## Tuning the lattice parameter a of Na3P (I4/mmm) by means of the share of P replaced by Sb

For Na3P (I4/mmm), we look for the share of P replaced by Sb giving a lattice parameter a of 5.188 Å, accepting results within 0.020 Å. The calculations use PBEsol in Quantum ESPRESSO 7.5. The workflow supports runs at the following settings only: 0, 33.3, 66.7 and 100 %.

Starting at 100 % gives a value of 5.278 Å. The first run used a setting at the end of the available range, and its result was too high. Only settings on one side therefore remain, and the next to try is 33.3 %, which gives 5.038 Å. Drawing a straight line through the two most recent points suggests about 75 %. The closest setting that can be used is 66.7 %, yielding 5.189 Å. As this falls within the tolerance, the search is complete after three runs.